The question is at which biaxial strain in the (001) plane the volume per atom of AlGa3P4 (Cm) reaches 20.585 Å³, within 0.080 Å³. I answer it with PBE calculations in VASP 6.6.1. The set of settings I can compute is fixed to -1.5, 0, +1.5 and +3 %, and no other setting can be checked.

Run 1 is at 0 %. It gives 20.852 Å³. The last run left the value too high. Given that stretching a crystal usually gives it more volume, the next setting should be −1.5 %. With it I get 20.441 Å³. Between −1.5 % and 0 % there is no further setting to try, and the target of 20.585 Å³ falls between their results. Neither is within the tolerance. Closest: −1.5 %, giving 20.441 Å³. Linear estimate for the target: about −1.0 %.